Problem: at which strain along [0001] under uniaxial stress does the minimum direct gap of GaInBP3 (P3m1) reach 0.89 eV, within 0.01 eV? We answer this with calculations using HSE06 in VASP. Before these calculations, all structures had been relaxed with PBEsol. The calculations are limited to the settings -3, -2, -1 and 0 %.

At 0 %, the calculation gives 0.92 eV. The first setting lies at the end of the range. Its value is too high. So the search continues on the one side that is left, with -2 %. This gives 0.86 eV.

From the last two points, a straight line predicts the target at roughly -1.0 %. We choose -1 %, which is closest. The result is 0.89 eV. That is close enough to 0.89 eV. No further run is needed.